Calculations at the rev-vdW-DF2 level in VASP 6.6.1 are used here to find, one by one, which of 16 crystals of three elements has a density of 2.53 g/cm³, within 0.20 g/cm³.

The mean atomic mass is already known for each candidate and is listed below.

```
candidate,structure,mean atomic mass (u)
TiSiC2,P-6m2,25
MoPI,P6_3mc,85
CdPb3O4,P4mm,100
AlB5Sb6,Pm,68
In8Se7S,R3m,94
ScPdSb,half-Heusler,91
Si4GeC3,Pmm2,28
Ba2Cu2O3,C2/m,64
Pt3SnTe8,C2/m,144
Al2TeSe,P6_3mc,65
Ni5AuSn6,R-3,100
GePbP2,R3m,85
Si4TeS7,P1,39
GeSb2Te4,I-4m2,118
Sn4SeS3,Imm2,81
Si2GeC,Pmm2,35
```

For crystals of three elements, earlier results indicate that density is mostly higher where mean atomic mass is higher. The search uses this to pick candidates.

Starting with In8Se7S, the calculation gives 5.25 g/cm³. Since the result is above the target, Si4TeS7 is chosen next for its lower mean atomic mass of 39 u. Its result is 2.49 g/cm³. With this result the crystal that was looked for has been found.